# The strain along [001] under uniaxial stress needed for a target transverse strain in Mg3Zn5O8 (Pm)

Goal: find the strain along [001] under uniaxial stress that brings the transverse strain of Mg3Zn5O8 (Pm) to -0.702 %, give or take 0.070 %. Method: rigid-ion Morse, code: LAMMPS. Calculations can be done at -2, -1, +1 and +2 %, and at no other setting.

The first run, at -2 %, gives 0.719 %.

The value so far is too high. Since a crystal that is stretched in one direction usually shrinks across it, the next setting to try is -1 %, which gives 0.357 %.

A straight line through the last two runs reaches the target at about +1.9 %. The nearest setting we can use is +2 %, and it gives -0.712 %.

That is within the tolerance, so the search ends here.